Biaxial strain in the (110) plane required for a target mean nearest-neighbour distance in TiCdCu2S4 (I-42m)

For TiCdCu2S4 (I-42m), the biaxial strain in the (110) plane is varied until the mean nearest-neighbour distance is within 0.001 Å of 2.314 Å. The runs use PET-MAD-S 1.6 in UPET 0.3.1. The available settings are limited to -2.25, -1.5, -0.75 and 0 %.

Starting at 0 %, the result is 2.327 Å. The next run uses −0.75 % and gives 2.321 Å. It was chosen because the value so far is too high and stretching a crystal usually moves its atoms apart. A linear estimate based on the last two runs gives roughly −1.63 %. The next run uses −1.5 %, nearest to that, and yields 2.316 Å. Since the last step fell short of the target, the next setting is −2.25 %. The result is 2.310 Å. The target of 2.314 Å lies between the results for the neighbouring settings −2.25 % and −1.5 %. Neither result is within the tolerance, so the search ends without a match. The closest is −1.5 % at 2.316 Å, and linear interpolation places the target near −1.75 %.